My aim in this section is to find the biaxial strain in the (0001) plane at which B6O (R-3m) attains a basal-plane lattice thermal conductivity at 300 K of 306.16 W/(m K), to within 3.00 W/(m K). The calculations were done with PBEsol, using VASP. Calculations are available only at the following settings: -3, -2, -1 and 0 %.

I started the search at 0 %, where the value comes out as 266.97 W/(m K). I began at one end of the range of settings, and the result there was too low. All remaining candidates lie on the opposite side, so the second run uses -1 %. It gives 289.84 W/(m K). A straight line through the last two runs reaches the target at about -1.7 %. The nearest available setting is -2 %, and there I obtain 305.63 W/(m K). That is close enough to 306.16 W/(m K), and the search is complete.